Calculations with vdW-DF-cx in SIESTA 5.4.2 are used to find the biaxial strain in the (001) plane at which the volume per atom of RbH (rock salt) is 27.564 Å³, within 0.070 Å³. The set of settings at which runs are possible is limited to -0.75, 0, +0.75 and +1.5 %.

Starting at 0 %, the calculation returns 26.994 Å³. The current value is too low. It is known that stretching a crystal usually gives it more volume. The search therefore moves to +0.75 %, which yields 27.332 Å³. From a linear estimate based on the last two runs, the target lies at about +1.26 %. The next run is therefore made at +1.5 %, the nearest available setting, and gives 27.691 Å³. No available setting meets the tolerance. The neighbouring settings +0.75 % and +1.5 % bracket the target of 27.564 Å³, and of these +1.5 % comes closest, with 27.691 Å³. Interpolating linearly between them gives an estimate of about +1.23 %.